The problem is to find which of 8 crystals that contain aluminium has a shear modulus of 66 GPa, within 2 GPa. The shear modulus is calculated with SevenNet-0+D3(BJ) in SevenNet, for one candidate at a time.

For each candidate, the mean nearest-neighbour distance has already been calculated. The table gives these values.

| candidate | structure | mean nearest-neighbour distance (Å) |
|---|---|---|
| TaNbAl2O8 | Cm | 1.87 |
| AlHgAsSe | R3m | 2.46 |
| Al2AsP | R3m | 2.38 |
| CdAl2O4 | spinel | 1.97 |
| MgAlInO4 | Imma | 1.99 |
| Sc2AlGaO6 | Cm | 1.93 |
| AlIn4P5 | R3m | 2.49 |
| AlGaSbAs | P3m1 | 2.52 |

The choice is guided by a tendency seen in earlier results for crystals that contain aluminium: a larger mean nearest-neighbour distance mostly goes with a lower shear modulus.

Starting with AlGaSbAs, we obtain 20 GPa. The result falls short of the target. We therefore turn to CdAl2O4, whose mean nearest-neighbour distance is smaller at 1.97 Å, and obtain 55 GPa. This is too low, so a crystal with a smaller mean nearest-neighbour distance is taken next: TaNbAl2O8, with a mean nearest-neighbour distance of 1.87 Å. It gives 72 GPa. The last two results suggest, on a straight line, a mean nearest-neighbour distance of about 1.91 Å. We therefore calculate Sc2AlGaO6, whose mean nearest-neighbour distance of 1.93 Å is the closest remaining, and obtain 66 GPa. This crystal is therefore the one sought, and the search ends here.